Aim: a crystal among 12 crystals of space group P-6m2 with a Debye temperature of 437 K, within 20 K. Method: PET-OMat-S in UPET, one candidate at a time. Known values of the mean nearest-neighbour distance, from earlier calculations, for each candidate:

| candidate | mean nearest-neighbour distance (Å) |
|---|---|
| Ag4PtIr3 | 2.759 |
| Co2AgPd | 2.642 |
| Ta6AlSiC4 | 2.291 |
| Fe3Pd | 2.437 |
| Mn4Sb3As | 2.658 |
| GaAg6Sn | 2.946 |
| Hf2Nb3N5 | 2.257 |
| TaNi6Si4 | 2.304 |
| Na3I2Br | 3.173 |
| MnFe2Pt | 2.542 |
| Cr3W2N5 | 2.103 |
| MgMn6Al3As3 | 2.559 |

In earlier results for crystals of space group P-6m2, the ones with a larger mean nearest-neighbour distance have mostly shown a lower Debye temperature. This guides which candidate I try next.

The first candidate is Mn4Sb3As, which gives 284 K. With the result below the target, I go to a smaller mean nearest-neighbour distance and calculate TaNi6Si4 (2.304 Å). It gives 441 K. With this crystal the target is met, and I end the search after two runs.